### A target minimum direct gap among crystals of two elements

Among 10 crystals of two elements, which one has a minimum direct gap of 1.64 eV? The tolerance is 0.20 eV. Candidates are calculated one after another with PBE0@PBE in GPAW 26.7.0. The atomic positions and cell shapes were taken from a prior PBEsol relaxation. The following table gives the mean atomic mass of all candidates. These values were available before the search.

| candidate | structure | mean atomic mass (u) |
|---|---|---|
| La2S3 | P-3m1 | 75 |
| Ru2Si3 | Pbcn | 57 |
| SiO2 | rutile | 20 |
| Al2O3 | C2/c | 20 |
| Ga2O3 | Cmcm | 37 |
| GaP | zinc blende | 50 |
| Si3Sn | P-4m2 | 51 |
| MgS | rock salt | 28 |
| SnF2 | rutile | 52 |
| SiGe | P3m1 | 50 |

Among crystals of two elements, a higher mean atomic mass mostly goes with a smaller minimum direct gap. The search uses this rule to choose the next candidate.

Candidate one is MgS. Its calculated minimum direct gap is 5.61 eV. This is too high. A crystal with a higher mean atomic mass is next: Ru2Si3, with 57 u. It gives 1.72 eV. This crystal meets the requirement. The search ends after two runs.